Matching a wanted formation energy within crystals of space group I-42m

Out of 9 crystals of space group I-42m, we want the one with a formation energy of −2.12 eV/atom, within 0.05 eV/atom. Candidates are calculated in turn with PBEsol, using VASP 6.6.1.

Here is the volume per atom of each candidate, as found in earlier calculations.

```
candidate,volume per atom (Å³)
TlAgHg2Te4,34.3
RbAg2PS4,22.4
Hg4TeS3,27.6
BaNa2SiS4,24.0
GaAgHg2Te4,32.2
InAgHg2Te4,33.8
Al4Sb3P,26.8
Al2SnPbO6,10.5
CdCu2GeSe4,22.7
```

Among crystals of space group I-42m, a larger volume per atom has mostly gone with a higher formation energy in earlier results. That guides which candidate we try.

Starting with Al4Sb3P, we get −0.20 eV/atom. Since that is too high, we choose RbAg2PS4, with a smaller volume per atom of 22.4 Å³, and obtain −0.49 eV/atom. Above the target, so a smaller volume per atom is next: Al2SnPbO6 with 10.5 Å³. Result: −2.11 eV/atom. Al2SnPbO6 gives −2.11 eV/atom, close enough to −2.12 eV/atom, and we stop after three runs.